Search over pressure for a target density in Ta2NbCo9 (P4/mmm)

Sought here is the pressure that gives Ta2NbCo9 (P4/mmm) a density of 11.932 g/cm³ within 0.040 g/cm³. The values come from PBE in VASP. At settings other than 0, 5, 10 and 15 GPa, no runs can be done.

The search begins at 0 GPa, with a result of 11.381 g/cm³. It is known that pressure raises the density. With the current value too low, that points to 5 GPa, and the run there gives 11.607 g/cm³.

Drawing a straight line through the last two points puts the target near 12.2 GPa, so 10 GPa comes next and gives 11.820 g/cm³. Still short of the target, so the search continues to 15 GPa: 12.020 g/cm³. Between 10 GPa and 15 GPa lies the target, 11.932 g/cm³, but neither of these neighbouring settings comes within the tolerance. 15 GPa gives the closest result, 12.020 g/cm³. Interpolating linearly between the two results gives an estimate of about 12.8 GPa.